Matching a wanted band gap among crystals of space group Pnnm

Here the aim is to find, among 10 crystals of space group Pnnm, one with a band gap of 3.68 eV, within 0.08 eV. The calculations use r2SCAN in VASP and cover one candidate at a time. Before these calculations, the structures were relaxed with PBE.

The candidates and their known values of mean atomic mass are shown below.

```json
[
  {"candidate": "AlH3", "mean atomic mass (u)": 7.50},
  {"candidate": "FeP2", "mean atomic mass (u)": 39.26},
  {"candidate": "AgAs2", "mean atomic mass (u)": 85.90},
  {"candidate": "NiAs2", "mean atomic mass (u)": 69.51},
  {"candidate": "CuSe2", "mean atomic mass (u)": 73.83},
  {"candidate": "Nb2CN", "mean atomic mass (u)": 52.96},
  {"candidate": "FeSb2", "mean atomic mass (u)": 99.79},
  {"candidate": "InS", "mean atomic mass (u)": 73.44},
  {"candidate": "FeAs2", "mean atomic mass (u)": 68.56},
  {"candidate": "AlGaCu2O4", "mean atomic mass (u)": 35.97}
]
```

The choice is guided by earlier results. For crystals of space group Pnnm, those with a higher mean atomic mass mostly show a smaller band gap. First, FeP2 is calculated. The result is 0.67 eV. The result is too low. The next candidate is AlH3, with a lower mean atomic mass of 7.50 u. It gives 3.72 eV. So this crystal meets the target of 3.68 eV. The search stops.